The task is to pick from 9 crystals that contain lithium the one whose Young's modulus is 128.4 GPa, to within 4.0 GPa. Each candidate in turn is calculated with PBEsol, using the unnamed code.

We already know the volumes per atom from earlier calculations. They are:

| candidate | volume per atom (Å³) |
|---|---|
| LiIn2TlC2 (P-6m2) | 17.579 |
| LiAgB2Se4 (I-4) | 18.014 |
| LiSbSe2 (R-3m) | 22.388 |
| Li3CoNi5Ge3 (Imm2) | 10.893 |
| Cs2LiGaH4F2 (C2/m) | 15.841 |
| LiTaCu2Se4 (P-42m) | 24.146 |
| KNaLi6Pb2O8 (P1) | 11.960 |
| LiGa2AgSe4 (I-4) | 23.623 |
| Li2TaNbO6 (R3) | 10.507 |

Earlier results for crystals that contain lithium link the two properties: a larger volume per atom usually means a lower Young's modulus. We use this to choose.

We start with LiAgB2Se4, which gives 72.9 GPa.

The result falls short of the target, so a smaller volume per atom is needed. KNaLi6Pb2O8 has 11.960 Å³ and gives 79.5 GPa.

The value is too low. Next comes Li2TaNbO6, whose volume per atom is smaller, at 10.507 Å³. It gives 190.2 GPa.

Assuming a straight line through the last two results, the target lies at a volume per atom of about 11.318 Å³. We pick Li3CoNi5Ge3, whose volume per atom of 10.893 Å³ is closest, and get 110.7 GPa.

The search stopped after four runs without a match. The guiding rule and the results place the wanted volume per atom between 10.507 Å³ and 10.893 Å³. No untried crystal lies in this interval. The closest value, 110.7 GPa, belonged to Li3CoNi5Ge3.